## Reaching a chosen change in volume per atom in MgZnO2 (R3m) by adjusting pressure

At which pressure does the change in volume per atom of MgZnO2 (R3m) reach -4.070 %, within 0.200 %? To answer this, calculations with PET-MAD-S 1.6+D3(BJ) in UPET 0.3.1 are run at several settings. The settings available for the runs are limited to 2, 4, 6 and 8 GPa.

Starting at 2 GPa, we obtain -1.407 %. An extreme setting was used for the first run, and the value it produced is too high. This leaves settings on one side only, and the natural next step is 4 GPa. That run gives -2.722 %.

If the last two results are joined by a straight line, the target falls at about 6.1 GPa. The closest setting on offer is 6 GPa, which gives -3.954 %. That is within the tolerance around the target of -4.070 %, which brings the search to an end.